Among 12 crystals that contain germanium, we look for a minimum direct gap of 4.07 eV within 0.10 eV, computing each candidate with HSE06@PBE in GPAW 26.7.0. The structures come from a prior relaxation with PBE.

The following table gives the known mean atomic mass of each candidate:

```
candidate           mean atomic mass (u)
Cs2RbGe3I9 (P-3m1)                   114
Ag4GeCS6 (Cm)                         59
K2MgGeO4 (F-43m)                      30
HfSiGe2O8 (Immm)                      40
SiGeO4 (P-3m1)                        27
Hf2GeN4 (P2_1/m)                      69
Si2GeSn3N8 (C2)                       43
ZrGe2O6 (Immm)                        37
NaLiGe2 (C2/c)                        44
Ge2SnSe3 (Cm)                         83
SiGeSn2O8 (R3m)                       39
Ba6SiGeI4 (Fdd2)                     119
```

Among crystals that contain germanium, a higher mean atomic mass has mostly gone together with a smaller minimum direct gap in earlier results, and the search makes use of this.

We start with SiGeO4. The calculation gives 5.62 eV.

The result lies above the target. We move to a higher mean atomic mass and choose Ag4GeCS6 (59 u), which yields 1.54 eV.

A straight line through the last two results puts the target at a mean atomic mass of about 39 u. Among the remaining candidates SiGeSn2O8 comes nearest (39 u), and it gives 4.12 eV.

This crystal is the one the search looks for, and the search ends after three runs.